Among 11 crystals of space group R-3m, I looked for one with a minimum direct gap of 5.721 eV, within 0.200 eV, calculating the minimum direct gap with HSE06@PBE in GPAW for one candidate at a time. All structures had first been relaxed with PBEsol, and the calculations were made on those. The mean atomic mass is already known for every candidate and is listed below:

```
candidate   mean atomic mass (u)
BaZnF4                        46
YOF                           41
NaLuS2                        66
NaLiCl2                       25
Rb2CdSe2O6                    49
SrSnF4                        47
Zn2Al3GaO8                    29
NaTlO2                        65
Sr2SO                         56
NaIF2                         47
Ge2TeSe                       88
```

For crystals of space group R-3m, earlier results indicate that the minimum direct gap is mostly smaller where the mean atomic mass is higher. The choice of candidates followed this. I began with NaLiCl2, whose minimum direct gap came out as 6.946 eV. To bring the value down, the next crystal needed a higher mean atomic mass. I took YOF, with 41 u, and the result was 6.832 eV. This value is too high. A higher mean atomic mass was called for, so I chose Rb2CdSe2O6, at 49 u, which gave 5.692 eV. This crystal is therefore the one sought, found after three runs.